Calculations with MS0 in VASP 6.6.1 were used to determine the biaxial strain in the (0001) plane at which the mean nearest-neighbour distance of AlAgS2 (P6_3/mmc) reaches 2.3745 Å, within 0.0004 Å. No settings other than 0, +1, +2 and +3 % were considered in the calculations.

First, a run at 0 % is performed, giving 2.3661 Å. The next run used +2 %, which gave 2.3715 Å. This setting was chosen on the side indicated by physics, since stretching a crystal usually moves its atoms apart and the preceding value was too low. A linear estimate through the last two results gives about +3.1 %. The closest available setting, +3 %, is used next and yields 2.3743 Å. The deviation from the target is within the tolerance. The search was therefore closed.